**Dependence of the band gap of Al4As3P (Amm2) on biaxial strain in the (001) plane**

The biaxial strain in the (001) plane is varied until the calculated band gap of Al4As3P (Amm2) comes within 0.01 eV of 1.99 eV. All runs use HSE06 in PySCF. These calculations used structures relaxed in advance with PBEsol. No settings other than -2.4, -1.6, -0.8 and 0 % are accessible to calculation.

Starting at 0 %, the calculation gives 2.06 eV.

At the limit of the range the value obtained was higher than required. The search therefore moves inward to -0.8 %, for which the calculation gives 1.99 eV. This satisfies the tolerance. In total the search comprised two runs.